**CsBr2F (P4/mmm): finding the biaxial strain in the (001) plane that gives a chosen volume per atom**

The task is to find the biaxial strain in the (001) plane that gives CsBr2F (P4/mmm) a volume per atom of 35.0 Å³, to within 0.1 Å³. The volume per atom is calculated with AM05 in SIESTA. The available runs are limited to 0, +1, +2 and +3 %.

A first calculation at +3 % gives 35.6 Å³. The current value is too high. Since stretching a crystal usually gives it more volume, the setting should move accordingly. The next run uses +2 %. Its value is 35.0 Å³. The target is reached at +2 %, where the value is 35.0 Å³. This took two runs.